GaInAs2 (P-4m2): mean nearest-neighbour distance against biaxial strain in the (001) plane

GaInAs2 (P-4m2): which biaxial strain in the (001) plane gives a mean nearest-neighbour distance of 2.523 Å, to within 0.001 Å? Calculations with PBEsol in VASP 6.6.1 should answer this. The available settings are -0.8, 0, +0.8 and +1.6 %. No runs are possible between or beyond them.

First run at 0 %: 2.513 Å. The result is too low, and stretching a crystal usually moves its atoms apart. Moved to +1.6 % accordingly, which gives 2.528 Å.

A straight line through the last two runs reaches the target at about +1.07 %. Nearest available setting is +0.8 %, which gives 2.521 Å. Result: no setting found. +0.8 % and +1.6 % bracket the target of 2.523 Å but both miss it by more than the tolerance, and no setting lies between them. Best is +0.8 % (2.521 Å). Linear estimate for the target: about +1.03 %.

For reference, the full list of runs, in the sequence they were done:

```
strain (%),mean nearest-neighbour distance (Å)
0,2.513
1.6,2.528
0.8,2.521
```